At what share of H replaced by O does the mean nearest-neighbour distance of ZrH2 (fluorite) come to 2.0807 Å, give or take 0.0070 Å? This search answers the question with PBE calculations run in VASP. Runs are available at 0, 12.5, 50, 75 and 100 % and at no other settings.

A first calculation at 75 % returns 2.2081 Å. That is above the target. To learn which way to go we need a second point, and at 50 % the result is 2.1810 Å.

The last step did not go far enough, although its direction was right. A run further along, at 12.5 %, yields 2.1070 Å. Since the last step helped but did not go far enough, we move on in the same direction to 0 %. The result is 2.0817 Å. That is within the tolerance, and the search stops here, after four runs in total.